Tuning the volume per atom of Pd3Sn (Pmmn) through the biaxial strain in the (100) plane

The aim of this part of the work was to locate the biaxial strain in the (100) plane for which the volume per atom of Pd3Sn (Pmmn) equals 16.553 Å³ within a tolerance of 0.020 Å³. The calculations were carried out with PET-OMat-S in UPET. Since runs are possible only at -0.8, 0, +0.8 and +1.6 %, the answer is restricted to these values.

We began at 0 %, where the calculation yields 16.424 Å³.

It is known that stretching a crystal usually gives it more volume. As the current result was too low, this pointed to +0.8 % as the next setting, and the run there gave 16.556 Å³.

The result is thus within the tolerance, and the search concluded after two runs in total.